Finding the share of Mg replaced by Ga that gives MgO (rock salt) a chosen maximum gap near the Fermi level

This search concerns MgO (rock salt). We want its maximum gap near the Fermi level to come to 3.28 eV, within 0.09 eV, by choosing the share of Mg replaced by Ga. Each setting is calculated with MS-PBEl in VASP 6.6.1. The calculations can be done only at 0, 3.7, 6.25 and 12.5 %.

At 3.7 %, the first run gives 3.54 eV.

We are above the target. With one run, the trend is unknown. The next run is at 6.25 % and gives 3.32 eV. This value is close enough to the target. No further runs are needed.